Quantum ESPRESSO calculations with PBEsol guide the search. The target is a mean nearest-neighbour distance of 2.0092 Å for ScVB2 (P2_1/m), within 0.0010 Å. We vary the thickness of a film with (010) faces. The runs exist for 4.6, 6.1, 7.6 and 9.2 Å, and for no other settings.

We begin with 7.6 Å. This gives 2.0002 Å. The value is too low. One run does not show which way to go, so we try 6.1 Å. It gives 1.9919 Å. Wrong direction. We switch to 9.2 Å on the other side and get 2.0087 Å. This lies within the tolerance of the target, so the search ends.